Out of 12 films with (010) faces that contain sulfur, one with an electron affinity of 3.254 eV is wanted, within 0.040 eV. The electron affinity of each candidate is calculated separately, with PBE in Quantum ESPRESSO. From earlier calculations, the mean nearest-neighbour distance is already known for each candidate. The values are as follows.

```
candidate         crystal structure   film  mean nearest-neighbour distance (Å)
Zn2Cd3Se3S2(010)                 Cm  6.2 Å                                2.436
Zn2CdSe2S(010)                   Cm  8.1 Å                                2.396
SnPb2S3(010)                 P2_1/m  6.3 Å                                2.625
Zn3Te2S(010)                     Cm  6.3 Å                                2.444
TaTlS3(010)                    Pnma  7.1 Å                                2.418
Zn5Te2SeS2(010)                Imm2  4.1 Å                                2.400
BaCSNCl(010)                 P2_1/m  7.0 Å                                1.978
PbSO3(010)                   P2_1/m  8.1 Å                                1.746
Cd3TeSeS(010)                  Imm2  8.9 Å                                2.616
ZnCd2Se2S(010)                   Cm  6.3 Å                                2.442
ZnHg2Se2S(010)                   Cm  8.5 Å                                2.436
SnS(010)                       Pnma  6.0 Å                                2.515
```

For films with (010) faces that contain sulfur, earlier results indicate that the electron affinity is mostly larger where the mean nearest-neighbour distance is larger. The choice of candidates follows this trend. A first calculation for BaCSNCl(010) gives an electron affinity of 1.737 eV. This is too low, so the next candidate has a larger mean nearest-neighbour distance: SnS(010), whose mean nearest-neighbour distance is 2.515 Å. It gives 4.247 eV. A linear estimate from the last two results places the target near a mean nearest-neighbour distance of 2.303 Å. The closest remaining candidate is Zn2CdSe2S(010) (2.396 Å), which gives 4.052 eV. Summary of the search: no match was found. The mean nearest-neighbour distance of the wanted crystal is expected to lie between 1.978 Å and 2.396 Å, based on the values obtained so far and the selection rule. The untried candidates all fall outside this range. The closest computed value is 4.052 eV, for Zn2CdSe2S(010).